### Search among crystals of three elements for a crystal with a set maximum atomic spin moment

It is to be found which of 11 crystals of three elements reaches a maximum atomic spin moment of 6.88 μB to within 0.20 μB. For this, PBE+U calculations in VASP are run on one candidate at a time. Earlier calculations provide the volume per atom of every candidate, as shown below.

| candidate | structure | volume per atom (Å³) |
|---|---|---|
| Eu2Zn5Sb | Cmcm | 22.4 |
| Ni4PbO8 | R-3m | 12.9 |
| EuRe4B4 | P4_2/n | 13.2 |
| Li4Fe3O6 | P1 | 10.6 |
| V2Ag4O7 | P-3m1 | 17.5 |
| TlCo2F6 | P1 | 14.5 |
| MgCo2O3 | Immm | 9.5 |
| MgNi11O16 | C222 | 10.2 |
| In4Fe2O9 | Pbam | 13.7 |
| CsMn2F5 | Imma | 18.6 |
| Eu3Cu3Bi4 | I-43d | 26.8 |

For crystals of three elements, it is known from earlier results that a larger volume per atom mostly goes with a larger maximum atomic spin moment. Candidates are chosen with this in mind.

A first calculation was made for Ni4PbO8, giving 1.59 μB. The value is too low. The search moves to a larger volume per atom. For Eu3Cu3Bi4, with 26.8 Å³, the result is 6.73 μB. This crystal is therefore taken to be the one sought, and the search is concluded after two runs.